Calculations with rev-vdW-DF2 in VASP were used to determine at which biaxial strain in the (001) plane the mean nearest-neighbour distance of Mo2Te3Se (Pm) came to 2.6790 Å, within 0.0006 Å. Only the settings -1, 0, +1 and +2 % were available for the runs.

Starting at 0 %, the first result was 2.6824 Å. At this stage the result was too high. It is known that stretching a crystal usually moves its atoms apart, so the search moved to -1 %. There the value was 2.6787 Å. That value was close enough to 2.6790 Å, and no further runs were made. In total the search took two runs.